Here is the question. At which strain along [1-100] under uniaxial stress does the maximum zone-centre phonon frequency without LO shift of TaN (WC type) reach 543 cm⁻¹, within 1 cm⁻¹? We answer it with PBEsol calculations in VASP 6.6.1. There are runs at 0, +0.8, +1.6 and +2.4 %. Those are the only settings we can use.

At 0 %, the first run gives 554 cm⁻¹. With the extreme setting yielding an excessive value in the first run, the remaining candidates all lie on a single side. The subsequent calculation at +1.6 % returns 547 cm⁻¹. From a straight line through the last two runs, the target sits at roughly +2.51 %. Running at +2.4 %, the closest option, gives 543 cm⁻¹. This is close enough to 543 cm⁻¹. We are done, after three runs.

Below is the full list of runs. Each row is one run, in the order it was made.

```
strain (%)  max. phonon at Γ, no LO shift (cm⁻¹)
0                                            554
1.6                                          547
2.4                                          543
```